Find the biaxial strain in the (001) plane for which the energy of the first bright exciton of HfSiO4 (I4_1/amd) equals 6.464 eV, within 0.030 eV. The calculations use HSE06+BSE and run in VASP 6.6.1. Before these calculations, the structures had been relaxed with r2SCAN. A calculation is possible at 0, +1, +2 and +3 %, but at no other setting.

The first run is at +3 %. It gives 6.143 eV.

The first run used a setting at one end of the range, and its value is too low. Only settings on one side remain. The next run uses +1 %. It gives 6.410 eV.

We moved in the right direction but fell short. We go on to 0 %. The result is 6.549 eV.

The search ends without a match. The results for 0 % and +1 % lie on either side of 6.464 eV. Both miss the tolerance. We report +1 %, which comes closest with 6.410 eV. Drawing a straight line between the two results gives about +0.6 % for the target.